How to tune the volume per atom of GaSb (zinc blende) through the biaxial strain in the (001) plane

We look for the biaxial strain in the (001) plane at which GaSb (zinc blende) has a volume per atom of 28.3 Å³. A result within 0.1 Å³ of this counts as a match. All runs use PBEsol in VASP 6.6.1. To answer this, we work with a short list of settings: -2, -1, 0, +1 and +2 %. No other settings can be used for the runs.

The search starts at 0 %, where the result is 28.5 Å³. The value so far is too high. We know that stretching a crystal usually gives it more volume, so the next setting should lie on the side this points to. We try -1 %, which gives 28.2 Å³. That result lies within the tolerance, and we can stop here. The search took two runs. To hit 28.3 Å³ exactly, we would need a setting of about -0.67 %, as an interpolation between the runs shows.